Using r2SCAN in VASP, the minimum direct gap of Hf2Se3S (P3m1) is calculated at several values of the biaxial strain in the (0001) plane until it comes to 1.558 eV, within 0.008 eV. Structural relaxation was done first, with r2SCAN+D3(BJ), and the calculations here were run on the resulting structures. The available settings are -3, -2, -1 and 0 %. Runs at other values are not possible.

Starting at 0 %, the value comes out as 1.609 eV.

First run: extreme setting, value too high. Only the settings on one side remain, so −1 % comes next. Result: 1.558 eV.

With this, the target 1.558 eV is met within the tolerance. The search is complete.